The aim is to find, among 13 crystals of three elements, a crystal with a band gap of 4.79 eV within 0.30 eV. Candidates are calculated one after another with HSE06 in VASP 6.6.1. Before these calculations, all structures were relaxed with PBE.

Each candidate is listed here with its mean atomic mass, which needs no new calculation.

| candidate | mean atomic mass (u) |
|---|---|
| Li4BrCl3 (R-3m) | 26.75 |
| LuHS (P4/nmm) | 69.35 |
| Al3SbAs2 (I-4m2) | 58.76 |
| Be4SeS3 (P-43m) | 26.40 |
| Ta5NbN6 (P-6) | 90.14 |
| Ru2SiGe (P2_1) | 75.71 |
| Rb3TiF7 (P4/mbm) | 39.75 |
| KMgF3 (cubic perovskite) | 24.08 |
| BaSbCl (Cc) | 98.18 |
| FeTeS (Pmn2_1) | 71.83 |
| Hg4Te3Se (R3m) | 158.02 |
| Si2GeN4 (P2_1/m) | 26.40 |
| KTaO3 (cubic perovskite) | 53.61 |

The choice here is guided by earlier results for crystals of three elements: a higher mean atomic mass mostly comes with a smaller band gap.

The first candidate is Li4BrCl3, and its band gap comes out as 6.30 eV. Too high. A higher mean atomic mass should help, so Rb3TiF7 (39.75 u) comes next and yields 4.97 eV. With this result, the search has found its crystal after two runs.